We look for a shear modulus of 41.3 GPa, within 4.0 GPa, among 11 crystals of four elements. Each candidate is calculated separately. The method is SevenNet-0, the program SevenNet 0.13.0. Below is the formation energy of each candidate, as found in earlier calculations.

```
candidate    structure  formation energy (eV/atom)
Ti2NbAl5Co4         Pm                       −0.43
TiCrCo2Sb2         R3m                       −0.32
YSc2In2N5         Imm2                       −1.03
AlBSbN            P3m1                       −0.25
ZrHf2CN2            C2                       −1.55
HfTaNb2O8         Pmmm                       −2.75
Si3Ge2SnN8          Pm                       −0.52
InBSbAs             Pm                        0.17
Ti2NbCN2          Immm                       −1.33
CoCuAuSn          Pmmm                        0.10
TiNbSi2Ge2          C2                       −0.49
```

The formation energy helps us here. In earlier results for crystals of four elements, crystals with a higher formation energy mostly had a lower shear modulus.

1. Our first choice is TiNbSi2Ge2. The calculated shear modulus is 57.9 GPa.
2. The result is too high. A crystal with a higher formation energy should help. We choose AlBSbN, at −0.25 eV/atom, and get 34.0 GPa.
3. A linear estimate through the two most recent results gives a formation energy of about −0.32 eV/atom. Of the candidates still available, TiCrCo2Sb2 lies nearest at −0.32 eV/atom, and its result is 34.7 GPa.
4. Too low. We need a lower formation energy, so we take Ti2NbAl5Co4 (−0.43 eV/atom). It gives 42.0 GPa.

It is within the tolerance, so the search ends with this crystal.